For LiGa2Pd (Heusler), the biaxial strain in the (001) plane is varied until the mean nearest-neighbour distance is 2.6519 Å within 0.0006 Å. Each run is an AM05 calculation in SIESTA 5.4.2. Runs are possible only at 0, +0.8, +1.6 and +2.4 %.

Run one is at 0 % and gives 2.6396 Å. Next run: +0.8 %, chosen because the value is too low and stretching a crystal usually moves its atoms apart. It gives 2.6422 Å. Right direction, but too short a step. Going further, to +2.4 %, gives 2.6517 Å. Close enough to 2.6519 Å, and the search stops here.